**What biaxial strain in the (10-10) plane brings the maximum zone-centre phonon frequency without LO shift of Si (P6_3/mmc) to a target value**

The question is at which biaxial strain in the (10-10) plane the maximum zone-centre phonon frequency without LO shift of Si (P6_3/mmc) reaches 507 cm⁻¹, within 1 cm⁻¹. I answered it with calculations using PBE in GPAW 26.7.0. Runs were only possible at -1, -0.5, 0, +0.5 and +1 %, so the answer is limited to those points.

Starting at 0 %, the result is 498 cm⁻¹. To see which way to go from a value that is too low, a second run at -0.5 % is needed. It gives 503 cm⁻¹. Drawing a straight line through the last two points puts the target near -0.90 %. At -1 %, the closest setting available, the result is 508 cm⁻¹. Close enough: the result is within tolerance, and three runs were needed in total.

The full list of runs, kept in the order they were carried out, is below.

\begin{tabular}{lr}
\hline
strain (\%) & max. phonon at Γ, no LO shift (cm⁻¹) \\
\hline
0 & 498 \\
-0.5 & 503 \\
-1 & 508 \\
\hline
\end{tabular}